At which pressure does the mean nearest-neighbour distance of ZrC (rock salt) reach 2.316 Å, within 0.001 Å? Answered by LDA calculations in SIESTA 5.4.2. The settings are limited to 0, 1.5, 3 and 6 GPa.

First run at 6 GPa: 2.307 Å. Value too low. Because pressure usually brings the atoms closer together, the search moves to 1.5 GPa. Result: 2.320 Å. A straight line through the last two results points to about 2.9 GPa. 3 GPa is the nearest setting and gives 2.316 Å. This meets the target: 3 GPa, with 2.316 Å, after three runs.